Using rVV10 in the unnamed plane-wave code, we searched for the pressure at which the lattice parameter a of H7C11N (P2_1/c) equalled 8.8570 Å within 0.0400 Å. The available settings were 0, 1, 2 and 4 GPa, and no calculations were made between or beyond them.

The first run, at 1 GPa, gave 9.3229 Å. At this stage the value was too high. It is known that pressure usually shortens the lattice parameters. The search therefore continued with 2 GPa, and the result was 9.1319 Å. From the last two runs, a linear estimate put the target at about 3.4 GPa. The nearest setting we could use was 4 GPa. It gave 8.8569 Å. The value was within the tolerance of the target, which ended the search.